Control of the volume per atom of SrCaPI (Pmm2) by pressure

Using the unnamed code with PBEsol, we search for the pressure that brings the volume per atom of SrCaPI (Pmm2) to 35.77 Å³ within 0.30 Å³. The accessible settings are restricted to 0, 1.5, 3 and 4.5 GPa.

Starting at 0 GPa gives 41.27 Å³. The current value is too high, and pressure lowers the volume per atom. The search therefore moves to 1.5 GPa, with 38.97 Å³.

A linear estimate from the last two runs points to about 3.6 GPa. We run the nearest setting, 3 GPa, and obtain 37.14 Å³. A straight line through the last two runs reaches the target at about 4.1 GPa. The nearest available setting, 4.5 GPa, gives 35.60 Å³. This satisfies the tolerance, and the search is complete after four runs.